Here's the question. At what biaxial strain in the (100) plane does the strain normal to the plane of KLaTi2O6 (P4/mmm) reach -0.87 %, within 0.20 %? We answer it with LDA calculations in VASP 6.6.1. The choices are -3, -1.5, +1.5 and +3 %. Those are the only settings we can run.

Start with +3 %. It comes out at -1.80 %. Right now we are too low. Here is the physics: a crystal that is stretched in a plane usually gets thinner across it. That points to -1.5 %. The result is 1.00 %. Put a straight line through those two points. The target sits at roughly +1.5 %. We run +1.5 %, the nearest setting, and get -0.93 %. This one is within the tolerance. So we are finished. It took three runs.